Task: among 11 crystals that contain copper, find one with an elastic constant C11 of 242.3 GPa ± 6.0 GPa. Candidates are calculated one by one with EAM in LAMMPS.

For reference, the mean nearest-neighbour distance of each candidate, known from previous calculations, is tabulated here.

```
candidate,mean nearest-neighbour distance (Å)
Ni7Cu (Fm-3m),2.497
ZrTiCu2 (P4mm),2.691
Al3CuPt (P3m1),2.534
Fe7Cu (Fm-3m),2.565
Co2NiCu (P4/mmm),2.513
CoCu2Ag (R3m),2.571
ZrCu2Pd (P4/mmm),2.688
Co10NiCu (P3m1),2.501
CoCu (P4/nmm),2.507
CoCu2 (I4/mmm),2.531
Co2Cu (I4/mmm),2.499
```

For crystals that contain copper, a larger mean nearest-neighbour distance has mostly been found together with a lower elastic constant C11 in earlier results. The next candidate was selected on this basis. The first candidate is ZrCu2Pd. Its elastic constant C11 comes out as 212.0 GPa. Since the result is too low, CoCu2Ag follows, its mean nearest-neighbour distance being smaller at 2.571 Å. It gives 182.7 GPa. Contrary to expectation, CoCu2Ag lies further from the target. So the mean nearest-neighbour distance alone does not decide the outcome, and the search goes on. To raise the value, Co2Cu is calculated (mean nearest-neighbour distance 2.499 Å, smaller): 266.6 GPa. From a straight line through the latest two points, a mean nearest-neighbour distance of about 2.520 Å is expected. Co2NiCu (2.513 Å) is calculated next: 217.8 GPa. The target corresponds, by a straight line through the two latest results, to a mean nearest-neighbour distance of about 2.506 Å. CoCu is closest at 2.507 Å. It gives 242.5 GPa. This crystal is the one sought, and the search ends here.